The task is to find the biaxial strain in the (001) plane at which InAs (zinc blende) has a mean nearest-neighbour distance of 2.627 Å. A result within 0.001 Å counts. We use PBE+D3(BJ) in ABINIT. We can only run the calculation at a fixed set of settings. These are -3, -2, -1 and 0 %.

The first run is at -1 %. It gives 2.642 Å. So far the value is too high. Since stretching a crystal usually moves its atoms apart, the search moves to -2 %. That run gives 2.634 Å. Draw a straight line through the last two runs. It reaches the target at about -2.9 %. The nearest available setting is -3 %. It gives 2.627 Å. The result lies within the tolerance. The search is over after three runs.